**Adjusting pressure to obtain a given density for AlGaAu6F12 (R-3m)**

Using VASP with PBEsol, I determine at which pressure the density of AlGaAu6F12 (R-3m) is 9.83 g/cm³, to within 0.08 g/cm³. I can run the calculations only at the following settings: 0, 5, 10 and 20 GPa.

My first calculation is at 0 GPa, with a result of 8.99 g/cm³. So far the value is too low. It is known that pressure raises the density. I therefore choose 5 GPa as the next setting and obtain 9.47 g/cm³.

Drawing a straight line through the last two runs puts the target at roughly 8.7 GPa. I take 10 GPa, the nearest available, and get 9.87 g/cm³. This meets the target of 9.83 g/cm³: at 10 GPa, the value is 9.87 g/cm³. The search took three runs.

The following table records each of the runs above, in the order in which they were made.

| pressure (GPa) | density (g/cm³) |
|---|---|
| 0 | 8.99 |
| 5 | 9.47 |
| 10 | 9.87 |